## Search over the share of As replaced by Sb for a target shear modulus of Ga4In2As5P (Pm)

The question addressed here was at which share of As replaced by Sb the shear modulus of Ga4In2As5P (Pm) would equal 27.42 GPa to within 0.40 GPa. It was answered with SevenNet-l3i5 calculations in SevenNet. The grid of settings comprised 20, 60, 80 and 100 % only.

The initial setting was 80 %, giving 19.89 GPa. Since the value was below the target and one run gave no indication of direction, a second calculation was performed at 60 %, yielding 21.83 GPa. According to a linear estimate based on the last two runs, the target lay at about 2 %. The next run was therefore made at 20 %, giving 27.22 GPa. The result met the target of 27.42 GPa within the tolerance, so no further runs were made.